The task is to find the uniaxial strain along z at which the volume per atom of BP (zinc blende) reaches 11.33 Å³, within 0.02 Å³. This is determined by calculations with r2SCAN in the unnamed code. Only the settings -3, -2.5, -2, -1.5, -1, -0.5 and 0 % can be run.

The first run, at 0 %, gives 11.67 Å³.

Stretching a crystal usually gives it more volume, and the value so far is too high. The next run accordingly uses -0.5 % and yields 11.61 Å³.

A straight line through the last two points meets the target at about -2.83 %, so the next run is at -3 %, the nearest available setting. It gives 11.32 Å³.

This is within the tolerance, and the search ends.